At what strain along [100] under uniaxial stress does the volume per atom of KLaCd2O4 (P4/mmm) reach 16.838 Å³, to within 0.005 Å³? This question is addressed here by calculations with SevenNet-0 in SevenNet. The set of settings at which calculations were possible is limited to -0.5, 0, +0.5 and +1 %.

The search begins at +0.5 %, where the value obtained is 16.870 Å³. At this stage the result is too high. It is known that stretching a crystal usually gives it more volume, and the search therefore moves to -0.5 %. This setting gives 16.805 Å³. On a linear estimate from the last two points, the target should be reached at roughly +0.01 %. At 0 %, the nearest setting available, the calculation gives 16.838 Å³. This lies within the tolerance around the target of 16.838 Å³, and the search ends after three runs.